Using HSE06@PBE in GPAW, we searched for the biaxial strain in its plane at which the ionisation energy of GeS (single layer) equalled 4.566 eV within 0.030 eV. The structures used here had first been relaxed with a different method, PBEsol. The available settings were -1.2, 0, +1.2 and +2.4 %, and no calculations were made between or beyond them.

The search started with a run at 0 %, which gave 4.796 eV. As the first value was too high and its trend unknown, a second run was made at +1.2 %, which gave 5.012 eV. Drawing a straight line through the last two results, we estimated the target at about -1.3 %. We ran at -1.2 %, the nearest available setting, and obtained 4.573 eV. With the result inside the tolerance around the target of 4.566 eV, the search finished after three runs.